At which thickness of a hydrogen-capped film with (110) faces does the electron affinity of Ge (diamond) come to 3.66 eV, within 0.04 eV? We answer this with calculations using BLYP in VASP. The geometries were not relaxed in this step, but earlier with PBEsol. The settings available for the runs were 4, 8, 12.1 and 16.1 Å, and no others.

We start at 4 Å, which gives 2.93 eV. With the first run at an extreme setting and its value too low, every remaining setting lies on one side of it. Of these, we take 8 Å next, and it gives 3.36 eV. The last step went the right way but not far enough, so we go further, to 12.1 Å. It gives 3.55 eV. The direction was right, the step too small. At 16.1 Å, further on, the result is 3.65 eV. That is close enough to the target of 3.66 eV, and the search stops after four runs.